### Picking a crystal from crystals that contain nitrogen to match a set static permittivity

Here I look among 15 crystals that contain nitrogen for one with a static permittivity of 9.18 within 1.00, calculating each candidate in turn with PBEsol in VASP. From earlier calculations, the candidates have the following minimum direct gaps.

| candidate | structure | minimum direct gap (eV) |
|---|---|---|
| ScAlGa2N4 | P-4m2 | 2.510 |
| ScGaB2N4 | Cm | 2.053 |
| YInN2 | P-4m2 | 1.444 |
| AlGaInN3 | C2/m | 1.505 |
| Y2ScGaN4 | R-3m | 1.338 |
| AlB3N4 | Amm2 | 3.261 |
| Th2SeN2 | I4/mmm | 1.731 |
| Sc2AlInN4 | R-3m | 2.025 |
| Li2CN2 | I4/mmm | 3.635 |
| B4PN3 | Cm | 1.824 |
| Li2SnN2 | P-3m1 | 2.250 |
| ScGa2N3 | P3m1 | 2.085 |
| Ti2N2O | Cmc2_1 | 2.164 |
| YGa2N3 | P3m1 | 1.438 |
| YAl2InN4 | P-42m | 1.847 |

Earlier results for crystals that contain nitrogen show that those with a larger minimum direct gap mostly have a lower static permittivity. I use this to choose the next candidate.

1. My first choice is YGa2N3, which gives 13.16.
2. The value is too high, so the next candidate is AlGaInN3, with a larger minimum direct gap of 1.505 eV. It yields 43.30.
3. The value for AlGaInN3 moved the wrong way. The minimum direct gap is clearly not the only thing that counts, and I continue. To bring the value down I need a larger minimum direct gap, so I calculate AlB3N4 (3.261 eV) and find 8.48.

That matches the target of 9.18 within the tolerance, so I stop here.